Calculations with rigid-ion Morse in LAMMPS were used to find at which biaxial strain in the (100) plane the mean nearest-neighbour distance of ZrSiO4 (I4_1/amd) came to 1.6968 Å, within 0.0010 Å. The runs were restricted to the following settings: -1.5, 0, +1.5 and +3 %.

A first calculation at +1.5 % yielded 1.6901 Å.

It was known that stretching a crystal usually moves its atoms apart. As the value was too low, +3 % was chosen next, and it gave 1.6971 Å. This was within the tolerance, and the search ended.